### Finding a crystal with the required degree of spin polarisation near the Fermi level among crystals that contain tin

The degree of spin polarisation near the Fermi level is to be 37.1 %, within 2.0 %, for one of 11 crystals that contain tin. Candidates are calculated singly with PBEsol, using ABINIT 10.8.3. The candidates are listed below with their mean atomic mass, which is known beforehand.

```
candidate  structure  mean atomic mass (u)
VGe2Sn         P-4m2                 78.73
MnNi2Sn      Heusler                 72.76
MnRh2Sn      Heusler                 94.87
CoSn       CsCl type                 88.82
Mn3SnC         Pm-3m                 59.11
Fe3Sn          Fm-3m                 71.56
MnCoSn2O6         R3                 44.73
VSiSnC          P3m1                 52.44
Fe4Si3Sn          R3                 53.29
MnAg2Sn      Heusler                 97.35
VSnS4           Cmmm                 49.65
```

For crystals that contain tin, earlier results show the degree of spin polarisation near the Fermi level is mostly lower where the mean atomic mass is higher. That points the way.

1. We begin with MnRh2Sn, which gives 6.6 %.
2. The value is too low. Moving to a lower mean atomic mass, MnNi2Sn (72.76 u) gives 27.6 %.
3. A straight line through the last two results puts the target at a mean atomic mass of about 62.76 u. Of those left, Mn3SnC is nearest (59.11 u) and gives 37.4 %.

That is close enough to the target, so this crystal is the answer.